## Finding the thickness of a film with (0001) faces that gives MgSnO3 (R-3) a target minimum direct gap

Calculations with PBE, done in CP2K 2026.2, are used to find the thickness of a film with (0001) faces at which the minimum direct gap of MgSnO3 (R-3) comes to 3.22 eV, within a tolerance of 0.01 eV. Before these calculations, all structures were relaxed with LDA. For reference, the available settings are 4.6, 9.3, 13.9 and 18.6 Å, and no others.

The search starts at 13.9 Å, with a result of 3.27 eV. With the value too high and only one point so far, we add a run at 18.6 Å, which gives 3.23 eV. The value is now close enough to 3.22 eV, and the search ends after two runs.